## The band gap of crystals of space group P1 and the choice of a candidate

Which of 13 crystals of space group P1 has a band gap of 1.177 eV, within 0.100 eV? The band gap is calculated with PBE in GPAW for one candidate at a time. Below, each candidate is listed with its mean atomic mass, which is already known.

| candidate | mean atomic mass (u) |
|---|---|
| Rb | 85.5 |
| GeSnTeSe | 99.5 |
| ZrHfSi2N4O2 | 41.4 |
| Zn4SiGeSn2N8 | 44.5 |
| CsSrCl3 | 65.4 |
| Hf3WO8 | 70.6 |
| Nb4AsP3 | 67.4 |
| In2CuSe3Br | 87.1 |
| Cs2Ga2TeS3 | 78.6 |
| AlGa2As2P | 57.9 |
| Al4Sb2AsP | 57.2 |
| PdPt3Bi3Sb5 | 160.6 |
| ZrSi4GeN8 | 27.7 |

Previous results for crystals of space group P1 show mean atomic mass and band gap mostly moving in opposite directions, those with a higher mean atomic mass having a smaller band gap. This guides the selection.

First, Rb is calculated. Its band gap comes out as 0.000 eV. The value falls short of the target, so the search moves to a lower mean atomic mass, taking AlGa2As2P (57.9 u). Its result is 0.984 eV. A linear estimate from the last two results places the target near a mean atomic mass of 52.5 u. The closest remaining candidate is Al4Sb2AsP, at 57.2 u, which yields 0.801 eV. The rule of thumb fails for Al4Sb2AsP, whose result lies further from the target. Other things besides the mean atomic mass matter, and the search continues. To raise the value, a crystal with a lower mean atomic mass is needed. Zn4SiGeSn2N8, with 44.5 u, gives 1.135 eV. The value matches 1.177 eV within the tolerance, so this is the crystal sought.